# The share of Sc replaced by In at which YSc2N3 (Cmcm) reaches a target effective electron mass

We ask at which share of Sc replaced by In the effective electron mass of YSc2N3 (Cmcm) reaches 0.29 mₑ, within 0.01 mₑ. We answer this with PBE calculations in the unnamed code. Calculations are available only at 25, 50, 75 and 100 %.

The initial setting is 100 %. It yields 0.22 mₑ. The opening run, at an extreme setting, returns too low a value. This leaves settings on one side only. With 50 %, the result is 0.31 mₑ.

The values at 50 % and 100 % lie on either side of the target. A run at 75 % in between yields 0.29 mₑ. The search is complete after three runs, as this result lies within the tolerance.

The runs described above are collected below in the order performed.

```
share replaced (%)  electron mass (mₑ)
100                               0.22
50                                0.31
75                                0.29
```